The question is which of the 8 crystals of space group P-43m reaches a minimum direct gap of 0.519 eV within 0.050 eV. Each candidate gets its own calculation with B3LYP in VASP. Before these calculations, all crystal structures had been relaxed with PBE.

The mean atomic mass of each candidate is already known:

```
candidate	mean atomic mass (u)
ZnCd3Te4	114
GaIn3As4	89
Ge5C3	50
ZnCd3Se4	90
GaIn3N4	59
ZnCd3S4	66
GaIn3P4	67
ZnCd3O4	58
```

In crystals of space group P-43m, mean atomic mass and minimum direct gap mostly rise together, according to earlier results. So a higher mean atomic mass points to a larger minimum direct gap. This guides the choice.

The search starts with GaIn3N4. The result is 1.247 eV.

Since this exceeds the target, the search moves to a lower mean atomic mass. Ge5C3 has 50 u and gives 0.544 eV.

The target is met by Ge5C3, with 0.544 eV, after two runs.